Sought is the crystal among 9 crystals of three elements with a mean nearest-neighbour distance of 1.9764 Å, within 0.0200 Å. The mean nearest-neighbour distance is calculated one candidate at a time with PBE in CP2K. The mean atomic mass, already known for each candidate, is listed below.

```
candidate	structure	mean atomic mass (u)
Na2WO4	spinel	42.0
NbCuO3	C2/m	40.9
ZrCo6Ge6	P6/mmm	67.7
Sr2SbH	P4/mmm	74.5
TlAu3O2	P-3m1	137.9
AlBP2	P-4m2	24.9
HfTiN2	C2/m	63.6
Lu4P2O3	P-6m2	90.0
NbMoO5	Amm2	38.4
```

The choice is guided by a trend seen in earlier results for crystals of three elements: the mean atomic mass and the mean nearest-neighbour distance mostly rise together.

The search starts with HfTiN2, for which 2.1584 Å is obtained. Since the value is too high, Na2WO4 is calculated next for its lower mean atomic mass of 42.0 u. The result is 1.9764 Å. This matches 1.9764 Å within the tolerance, so the search is concluded with this crystal.